At which thickness of a film with (110) faces does the minimum direct gap of ZnCdTe2 (I-42d) come to 2.40 eV, within 0.01 eV? We answer this with HSE06@PBE runs in GPAW 26.7.0. We take structures that were relaxed beforehand with PBEsol, not with the method of these calculations. The setup allows runs at 4.5, 6.7, 8.9 and 11.1 Å and at no other settings.

At 4.5 Å the calculation returns 2.90 eV. The first run sits at an end of the available settings and comes out too high. That leaves settings on one side only. Next is 6.7 Å, which gives 2.40 eV. This meets the target of 2.40 eV, so no further runs are needed.